Calculations with LDA in the unnamed plane-wave code are performed on one candidate at a time to find which of 10 crystals that contain oxygen has a density of 3.62 g/cm³, within 0.20 g/cm³.

The table below lists the known mean atomic mass of each candidate.

\begin{tabular}{lr}
\hline
candidate & mean atomic mass (u) \\
\hline
In2O3 (Ia-3) & 55.5 \\
Pb2O (Pn-3m) & 143.5 \\
Li2O (antifluorite) & 10.0 \\
GaIn15O24 (R-3) & 54.4 \\
Cu3O2 (I4/mmm) & 44.5 \\
CaPd3O4 (Pm-3n) & 52.9 \\
CaTiO3 (Pnma) & 27.2 \\
ZnO2 (Pa-3) & 32.5 \\
SnO2 (Pbcn) & 50.2 \\
BaTiO3 (R3m) & 46.6 \\
\hline
\end{tabular}

In earlier results for crystals that contain oxygen, crystals with a higher mean atomic mass were mostly found to have a higher density, and this was taken into account in choosing the next candidate.

A value of 7.24 g/cm³ is found for the first candidate, In2O3.

This result is too high, so a crystal with a lower mean atomic mass is taken next: Li2O, with a mean atomic mass of 10.0 u. It gives 2.19 g/cm³.

A linear estimate from the two most recent results suggests a mean atomic mass of roughly 22.9 u. The closest candidate left is CaTiO3, at 27.2 u, which yields 4.23 g/cm³.

After three runs, the search was concluded without a match. A mean atomic mass between 10.0 u and 27.2 u is indicated for the sought crystal by the guiding rule and the data collected, but no untried candidate lies within that range. The nearest result was that of CaTiO3, 4.23 g/cm³.